The question now is at which strain along [11-20] under uniaxial stress the volume per atom of CdHgTeS (P3m1) reaches 29.52 Å³, to within 0.01 Å³. I answer it with PBEsol calculations in VASP 6.6.1. My calculations are limited to the following settings: -0.75, 0, +0.75 and +1.5 %.

My first calculation is at 0 %. It gives 29.58 Å³.

The current result is too high. I use the fact that stretching a crystal usually gives it more volume, so -0.75 % is the natural next step. It gives 29.52 Å³.

The result lies within the tolerance of the target, so I am done after two runs.